Selecting from crystals that contain gallium by transverse speed of sound

Among 11 crystals that contain gallium, one with a transverse speed of sound of 3.93 km/s (tolerance 0.10 km/s) is sought. The transverse speed of sound is calculated candidate by candidate using PBEsol in VASP.

Each candidate's mean atomic mass is available beforehand and is given in the table.

| candidate | structure | mean atomic mass (u) |
|---|---|---|
| Zn2GaCuS4 | I-42m | 49.0 |
| GaInCdSe4 | I-4 | 87.5 |
| Sc3Ga2InN6 | P3m1 | 39.4 |
| Ga2InCuO4 | P-6m2 | 47.7 |
| LuGaO3 | R3c | 58.5 |
| Ti3GaN4 | Pm-3m | 33.7 |
| ScGaAg2S4 | I-42m | 57.3 |
| Al2Ga4P3N3 | C222 | 39.0 |
| Ga2In3AsP4 | Imm2 | 68.3 |
| Al2GaBi2P | Imm2 | 95.4 |
| Ga2CuPS2 | I-4m2 | 49.7 |

Among crystals that contain gallium, a higher mean atomic mass has mostly gone with a lower transverse speed of sound in earlier results. The search uses this to pick the next candidate.

1. Starting with Al2GaBi2P, the result is 2.19 km/s.
2. The value is below the target. The next candidate has a lower mean atomic mass: LuGaO3, at 58.5 u, which gives 2.85 km/s.
3. The result falls short of the target, so a crystal with a lower mean atomic mass is needed. Al2Ga4P3N3, with 39.0 u, gives 4.00 km/s.

That matches the target of 3.93 km/s, and the search stops after three runs.